Let us find the biaxial strain in the (100) plane at which ZrHfTi2Si8 (Pm) reaches a strain normal to the plane of 1.3 %, to within 0.2 %. We try settings one at a time, calculating each with SevenNet 0.13.0 at the SevenNet-l3i5 level. Keep in mind that results can be obtained for -1.6, -0.8, +0.8 and +1.6 % only, so those are the settings we can check.

Run one is at -1.6 % and yields 1.6 %. With the result too high, we use a piece of physics: a crystal that is stretched in a plane usually gets thinner across it. That puts the next setting at -0.8 %, and the calculation gives 0.8 %. Neither -1.6 % nor -0.8 % gives a result within the tolerance, although the target of 1.3 % lies between them and they are neighbouring settings. The nearer one is -1.6 %, at 1.6 %. If we join the two results with a straight line, the target is reached at about -1.30 %.